### Candidates with a given effective electron mass from crystals of three elements

For 13 crystals of three elements, the question is which one has an effective electron mass of 0.61 mₑ, give or take 0.02 mₑ. The effective electron mass of each candidate is calculated in turn with LDA in GPAW. The geometries come from an earlier relaxation with PBE. From earlier calculations, the candidates have the following values of the band gap.

| candidate | structure | band gap (eV) |
|---|---|---|
| Ga8As3P5 | Pm | 0.762 |
| InPS4 | I-4 | 2.126 |
| HfTeO5 | Pnma | 1.426 |
| Si4GeC5 | P3m1 | 1.749 |
| MgSnP2 | I-42d | 0.985 |
| Si9SnC2 | P3 | 0.590 |
| Na2PtO2 | Immm | 1.255 |
| GaAlN2 | P3m1 | 2.772 |
| Si3GeO8 | P2/m | 3.244 |
| Si2GeO6 | C2 | 4.426 |
| ZrHf3O8 | C222 | 4.082 |
| Mg3HgS4 | P3m1 | 1.043 |
| Ba3Se2S | P-6m2 | 1.913 |

For crystals of three elements, earlier results suggest that the effective electron mass is mostly larger where the band gap is larger. Candidates are chosen with this in mind.

1. A first calculation for Si9SnC2 yields an effective electron mass of 0.29 mₑ.
2. Since the value is below the target, a candidate with a larger band gap is chosen: InPS4, at 2.126 eV. Its result is 0.41 mₑ.
3. That is too low, so a crystal with a larger band gap comes next: Si3GeO8, with 3.244 eV. It gives 0.46 mₑ.
4. Too low. The search turns to ZrHf3O8, whose band gap of 4.082 eV is larger, and finds 0.62 mₑ.

Here the search is complete. This is the crystal that matches 0.61 mₑ.